## Ga2SbAs (P3m1): choice of share of As replaced by P for a target mean nearest-neighbour distance

The target is a mean nearest-neighbour distance of 2.503 Å for Ga2SbAs (P3m1), with a tolerance of 0.004 Å. The setting varied is share of As replaced by P. Each run is a PBE calculation in the unnamed plane-wave code. Calculations can be run at 0, 33.3, 66.7 and 100 % and at no other settings.

At 0 %, the first result is 2.546 Å. The search began at the end of the range. That first value was too high. So the remaining settings all lie on one side. Next comes 33.3 %, which gives 2.503 Å. This is within tolerance. The search ends at 33.3 %, with 2.503 Å, after two runs.